Which of 9 crystals that contain tin has an effective hole mass of 0.299 mₑ, to within 0.060 mₑ? To answer this, the effective hole mass is calculated for individual candidates in turn, using HSE06 in VASP.

The following table summarises the band gap of the candidates, taken from earlier calculations.

\begin{tabular}{lrr}
\hline
candidate & structure & band gap (eV) \\
\hline
SnSiO3 & R3m & 1.8 \\
Be2SiSnSb3As & P1 & 0.6 \\
Cu2HgSnSeS3 & Cm & 0.8 \\
Ca3SnSe4 & Pm-3m & 0.4 \\
SiGe2SnO8 & Immm & 4.2 \\
Zn4Si3SnP8 & C2 & 2.0 \\
SiGeSn2O8 & I-4m2 & 3.7 \\
ScTaSn2O6 & Fm-3m & 2.8 \\
ZrSnO4 & I4\_1md & 4.1 \\
\hline
\end{tabular}

Among crystals that contain tin, a larger band gap has in earlier results mostly gone with a larger effective hole mass. The choice of candidates is guided accordingly. The initial candidate is SiGeSn2O8, which gives 3.034 mₑ. The result lies above the target, so Ca3SnSe4 is taken next because of its smaller band gap of 0.4 eV. It gives 0.033 mₑ. A linear estimate from the last two results places the target near a band gap of 0.7 eV. The closest remaining candidate is Be2SiSnSb3As, at 0.6 eV. Its result is 0.170 mₑ. To raise the result, the next crystal has a larger band gap: Cu2HgSnSeS3, at 0.8 eV. Its calculation gives 0.272 mₑ. This is the crystal that was sought, and the search ends.